Which share of Al replaced by Ti brings the mean nearest-neighbour distance of AlN (rock salt) to 2.0506 Å, within 0.0040 Å? PET-OMAD-S calculations in UPET are made at several settings to find out. Runs are available only at 0, 25, 50, 75 and 100 %.

The first run, at 100 %, gives 2.1014 Å. The starting setting lay at the limit of the range, and its value exceeded the target. All remaining candidates lay on one side of it. 50 % was tried next and gave 2.0643 Å.

A linear estimate points to roughly 32 %, so the next run is at the nearest setting, 25 %. It gives 2.0494 Å. This is within the tolerance. The search ends after three runs.

The table below lists all runs described above, in the order in which they were made.

```
share replaced (%)  mean nearest-neighbour distance (Å)
100                                              2.1014
50                                               2.0643
25                                               2.0494
```